Calculations with r2SCAN+rVV10 in VASP 6.6.1 are used to determine the strain along [100] under uniaxial stress at which the volume per atom of MoO3 (P2_1/m) equals 12.149 Å³, within 0.020 Å³. Calculations can be carried out at the following settings only: -3, -1.5, 0, +1.5 and +3 %.

The first run, at 0 %, gives 12.301 Å³. It is known that stretching a crystal usually gives it more volume. With the current value too high, the setting is therefore moved to −3 %, and 12.147 Å³ is obtained. This is within the tolerance, and the search is ended. From interpolation between the runs, the setting for exactly 12.149 Å³ is estimated to be about −2.96 %.